To find, among 11 crystals of space group R3m, the one with a maximum zone-centre phonon frequency without LO shift of 589.4 cm⁻¹, within 20.0 cm⁻¹, I calculated the candidates one by one using PET-OMat-S in UPET.

The table below lists the bulk modulus of each candidate, taken from earlier calculations.

| candidate | bulk modulus (GPa) |
|---|---|
| Al6GaSb2As5 | 58.7 |
| CrCd2Pt2Ru | 49.6 |
| AlIn4Sb2P3 | 48.7 |
| Ga4InAs5 | 55.8 |
| Ti4MoCN4 | 272.7 |
| GaAlSb2 | 47.9 |
| WMoC | 281.4 |
| BeHgS2 | 62.7 |
| Li3Hf2Ir3B | 147.2 |
| In4AsP2N | 61.3 |
| Y2Pd2SiTe | 79.4 |

For crystals of space group R3m, earlier results show the bulk modulus and maximum zone-centre phonon frequency without LO shift mostly rise together: where the bulk modulus is higher, the maximum zone-centre phonon frequency without LO shift is mostly higher as well. That guided the choice.

To begin with I took Ga4InAs5, which gave 255.2 cm⁻¹. That is too low, so next I took a crystal with a higher bulk modulus: Ti4MoCN4, whose bulk modulus is 272.7 GPa. It gave 657.2 cm⁻¹. Being too high, the result pointed to a crystal with a lower bulk modulus. That was Li3Hf2Ir3B, at 147.2 GPa, with a result of 649.5 cm⁻¹. That is too high, so next I took a crystal with a lower bulk modulus: BeHgS2, whose bulk modulus is 62.7 GPa. It gave 581.0 cm⁻¹. This is therefore the crystal the search was meant to find, reached after four runs.